Calculations with PBEsol in VASP are used to find the thickness of a film with (100) faces at which the minimum direct gap of MgSiO3 (C2/m) equals 3.308 eV to within 0.006 eV. Runs can only be made at the following settings: 5.2, 10.3, 15.5 and 20.7 Å.

Starting at 10.3 Å, the result is 3.198 eV. Since the value is too low and one run does not show the trend, the next run is at 15.5 Å. Result: 3.293 eV. The value moved toward the target without reaching it. A run further on, at 20.7 Å, yields 3.309 eV. This agrees with the target within tolerance, which ends the search.